**Which of the crystals that contain carbon has the required c-axis Drude plasma energy**

We searched 11 crystals that contain carbon for a c-axis Drude plasma energy of 5.036 eV (tolerance 0.080 eV), calculating one candidate after another with PBEsol in the unnamed plane-wave code. Previous calculations provide the Fermi velocity for every candidate, listed below.

```
candidate       mean Fermi velocity (×10⁵ m/s)
LuC2 (I4/mmm)                            10.27
TaMoAsC (P3m1)                            3.12
Hf2PC (R3m)                               4.06
TiNbC2 (P-3m1)                            4.78
ZrNbC2 (P-3m1)                            5.03
NbWC (R3m)                                5.06
HfTaC (P3m1)                              3.05
W2SiC (P-6m2)                             4.89
TiTaC (R3m)                               3.64
TiAlC2 (R-3m)                             4.67
TiWC (P3m1)                               2.23
```

The choice is guided by earlier results for crystals that contain carbon: in these, a higher Fermi velocity usually comes with a higher c-axis Drude plasma energy.

Starting with LuC2, we obtain 8.234 eV. The value is too high, so the next candidate, NbWC, has a lower Fermi velocity (5.06 ×10⁵ m/s). It yields 5.607 eV. Linearly, the target should lie at a Fermi velocity of about 3.93 ×10⁵ m/s. The nearest remaining crystal is Hf2PC (4.06 ×10⁵ m/s), which gives 4.150 eV. A straight line through the last two results puts the target at a Fermi velocity of about 4.67 ×10⁵ m/s. Of those left, TiAlC2 comes nearest (4.67 ×10⁵ m/s), and it gives 4.483 eV. The last two results, taken on a straight line, point to a Fermi velocity near 5.68 ×10⁵ m/s. Next is ZrNbC2, closest at 5.03 ×10⁵ m/s. It gives 5.004 eV. This meets the target of 5.036 eV, so it is the crystal in question.